Using PBEsol in GPAW, we went through 15 crystals of space group Imm2 one candidate at a time, looking for one with a minimum direct gap of 0.963 eV, within 0.070 eV.

We start from the mean nearest-neighbour distance values of the candidates, which earlier calculations have already provided.

| candidate | mean nearest-neighbour distance (Å) |
|---|---|
| AlGaTeS2 | 2.349 |
| Ti2SiSnO8 | 1.869 |
| Cd3Se2S | 2.557 |
| Si5Sn | 2.385 |
| Zn2CdS3 | 2.350 |
| Si3Ge3N8 | 1.861 |
| SiGeSn2O8 | 1.867 |
| Si2Ge | 2.371 |
| In3AsP2 | 2.555 |
| Al4GaAs5 | 2.461 |
| Al2BAs3 | 2.215 |
| Al2GaSbAs2 | 2.490 |
| Si3Ge5Sn2 | 2.450 |
| CsRbPdBr5Cl | 2.705 |
| Cd3SeS2 | 2.536 |

Earlier work on crystals of space group Imm2 shows that their mean nearest-neighbour distance and minimum direct gap mostly move in opposite directions: a larger mean nearest-neighbour distance tends to mean a smaller minimum direct gap. This informs our choice.

For Cd3Se2S, the first candidate, we obtain 0.606 eV. Being below the target, this calls for a candidate with a smaller mean nearest-neighbour distance. Si5Sn, at 2.385 Å, gives 0.488 eV. Contrary to the rule of thumb, Si5Sn takes us further from the target. The mean nearest-neighbour distance evidently does not decide everything, and the search goes on. Being below the target, this calls for a candidate with a smaller mean nearest-neighbour distance. Al2BAs3, at 2.215 Å, gives 0.901 eV. This meets the target of 0.963 eV within the tolerance, so the search ends with this crystal.